**Locating a target work function among films that contain nitrogen**

A work function of 3.15 eV, to within 0.07 eV, is the aim of a search among 10 films that contain nitrogen. Candidates are calculated one at a time with PBEsol in VASP. The candidates are listed below together with their mean nearest-neighbour distance, taken from earlier calculations.

| candidate | crystal structure | film | mean nearest-neighbour distance (Å) |
|---|---|---|---|
| Ti5NbN6(100) | C2/m | 19.1 Å | 2.0790 |
| TaNbN2(11-20) | P-6m2 | 8.9 Å | 2.1033 |
| ZrTiNbN3(110) | I4mm | 4.4 Å | 2.1082 |
| Zr2N(001) | rutile | 6.5 Å | 2.1344 |
| Al3Ga5In2N10(110) | – | 10 Å, In at the surface | 2.0418 |
| Zr2HfTiN2(010) | Amm2 | 15.2 Å | 2.1578 |
| GeC3N4(010) | – | 11 Å, Ge at the surface | 1.4897 |
| Hf2CN(010) | Pmmn | 6.8 Å | 2.2165 |
| ZrTi2CN2(110) | I4/mmm | 6.6 Å | 2.0821 |
| Ta3CN2(010) | Ama2 | 9.0 Å | 2.0367 |

For films that contain nitrogen, a larger mean nearest-neighbour distance has mostly been found together with a smaller work function. The next candidate is chosen on this basis.

ZrTiNbN3(110) is calculated first and yields 2.95 eV. As the value is too low, Al3Ga5In2N10(110) is calculated next, its mean nearest-neighbour distance being smaller at 2.0418 Å. The result is 3.25 eV. A straight line through the last two results places the target at a mean nearest-neighbour distance of about 2.0639 Å. Of the remaining candidates, Ti5NbN6(100) comes nearest (2.0790 Å) and gives 3.15 eV. With 3.15 eV, Ti5NbN6(100) lies within the tolerance, and the search is completed after three runs.